Search over the share of In replaced by Ga for a specified elastic constant C33 in ScIn3O6 (R3)

For ScIn3O6 (R3), we look for the share of In replaced by Ga giving an elastic constant C33 of 198.42 GPa, accepting results within 4.00 GPa. The calculations use SevenNet-0 in SevenNet. Only the settings 0, 33.3, 66.7 and 100 % are available for runs in this workflow.

A first calculation at 66.7 % returns 214.71 GPa. This is too high, and one run does not show which way to go, so a second run is made at 100 %. It gives 279.48 GPa. Since the result moved away from the target, 33.3 %, on the opposite side, is tried next and gives 212.80 GPa. The change was in the right direction but too small, so we go further, to 0 %, which yields 197.10 GPa. As this falls within the tolerance, the search is complete after four runs.

For reference, the runs are tabulated below in the sequence in which they were made.

\begin{tabular}{lr}
\hline
share replaced (\%) & C33 (GPa) \\
\hline
66.7 & 214.71 \\
100 & 279.48 \\
33.3 & 212.80 \\
0 & 197.10 \\
\hline
\end{tabular}